At which biaxial strain in its plane does the electron affinity of Bi2Te2Se (single layer) come to 4.454 eV, within 0.020 eV? This question is answered here with r2SCAN+D3(BJ) calculations in GPAW 26.7.0. Only the settings 0, +0.8, +1.6 and +2.4 % were available for the runs.

Starting at +2.4 %, the calculation returns 4.840 eV. Run one used an end setting and came out too high. That leaves settings on one side only. Next is +1.6 %, which gives 4.711 eV. The last two runs give a straight line that meets the target at roughly +0.01 %, and the run at the closest available setting, 0 %, gives 4.443 eV. Finally, 0 % gives 4.443 eV, meeting the target of 4.454 eV after three runs.

The table below lists all of the runs described above, in the order in which they were carried out.

```
strain (%)  electron affinity (eV)
2.4                          4.840
1.6                          4.711
0                            4.443
```